**Tuning the lattice parameter c of ZrAl3 (I4/mmm) by share of Al replaced by Ga**

Exercise: at which share of Al replaced by Ga does the lattice parameter c of ZrAl3 (I4/mmm) reach 17.1905 Å, within 0.0006 Å? We answer this with PET-MAD-S 1.6 calculations in UPET. Consider only 0, 4.17, 8.33 and 16.67 %, since runs at any other setting are not possible here.

A first calculation at 16.67 % gives 17.1782 Å. The first value is too low, and it was obtained at an end of the range. Only one direction is left. Setting 4.17 % gives 17.1862 Å. The value moved toward the target but did not reach it, so we continue to 0 %. The result is 17.1906 Å. This meets the target of 17.1905 Å within the tolerance. The search ends after three runs. An interpolation between the calculated points places an exact 17.1905 Å at roughly 0.09 %.